Tuning the volume per atom of Mn3SnN (R-3m) by pressure

Target: volume per atom of Mn3SnN (R-3m) equal to 11.19 Å³, within 0.08 Å³. The pressure needed is found from PBE calculations in VASP. The available settings are limited to 0, 4, 8, 12 and 16 GPa.

Run 1, at 0 GPa: 12.65 Å³. Result so far: too high. It is known that pressure lowers the volume per atom. Accordingly, 8 GPa was run next and gave 11.49 Å³. The last step went the right way but not far enough, so 12 GPa is tried next. It gives 11.22 Å³. This is within the tolerance, and the search ends.